Calculations with MACE-MPA-0+D3(BJ) in MACE 0.3.16 were used to find the pressure at which the lattice parameter a of W3MoSe8 (P-6m2) is 3.264 Å, within 0.004 Å. There are no runs outside 0, 2, 4 and 8 GPa, so intermediate settings cannot be checked.

At 4 GPa the result is 3.244 Å. The last value is too low, and pressure usually shortens the lattice parameters. The next setting is therefore 0 GPa, with a result of 3.286 Å. From a linear estimate the target lies at about 2.1 GPa, so next is 2 GPa, the closest available. It gives 3.264 Å. The target was 3.264 Å, and this result is within the tolerance, which ends the search.